**Tuning the minimum direct gap of Pb5Te4S (I4/mmm) by pressure**

At what pressure does Pb5Te4S (I4/mmm) attain a minimum direct gap of 0.440 eV, to within 0.006 eV? Calculations with PBE in VASP are used to answer this. Calculations are available only at the following settings: 0, 0.5, 1, 1.5 and 2 GPa.

The first run, at 0 GPa, gives 0.497 eV. The initial calculation was made at an extreme setting and produced a value above the target. This leaves only settings on one side, and the search proceeds to 1 GPa, for which the result is 0.442 eV. With this result inside the tolerance, the search is complete after two runs.